Selecting from crystals of space group P1 that contain selenium by transverse speed of sound

The question is which of 11 crystals of space group P1 that contain selenium has a transverse speed of sound of 1.93 km/s, within 0.03 km/s. The transverse speed of sound is calculated with PET-MAD-S 1.6 in UPET, one candidate at a time.

The table below lists the mean nearest-neighbour distance of every candidate, taken from earlier calculations.

```json
[
  {"candidate": "ZnCu2SiSe3S", "mean nearest-neighbour distance (Å)": 2.27},
  {"candidate": "K4Se3S3", "mean nearest-neighbour distance (Å)": 2.60},
  {"candidate": "Si3SnSe7S", "mean nearest-neighbour distance (Å)": 2.27},
  {"candidate": "AlInCu2SeS3", "mean nearest-neighbour distance (Å)": 2.32},
  {"candidate": "Li2AsPSe4", "mean nearest-neighbour distance (Å)": 2.41},
  {"candidate": "In4Se5S", "mean nearest-neighbour distance (Å)": 2.56},
  {"candidate": "In2Se2S", "mean nearest-neighbour distance (Å)": 2.53},
  {"candidate": "AlGaCu2SeS3", "mean nearest-neighbour distance (Å)": 2.29},
  {"candidate": "Cd2Cu4Si2Te7Se", "mean nearest-neighbour distance (Å)": 2.53},
  {"candidate": "AlTlCu2SeS3", "mean nearest-neighbour distance (Å)": 2.34},
  {"candidate": "Sn4Se7S", "mean nearest-neighbour distance (Å)": 2.51}
]
```

The choice is guided by earlier results for crystals of space group P1 that contain selenium, in which the transverse speed of sound is mostly lower where the mean nearest-neighbour distance is larger.

Starting with AlInCu2SeS3, the result is 2.44 km/s. Since the result lies above the target, the next candidate should have a larger mean nearest-neighbour distance. The choice is Sn4Se7S (2.51 Å), giving 1.53 km/s. The last two results, joined by a straight line, point to a mean nearest-neighbour distance of about 2.43 Å. Of the remaining crystals, Li2AsPSe4, with 2.41 Å, is closest and gives 1.91 km/s. This crystal is therefore the one sought, found after three runs.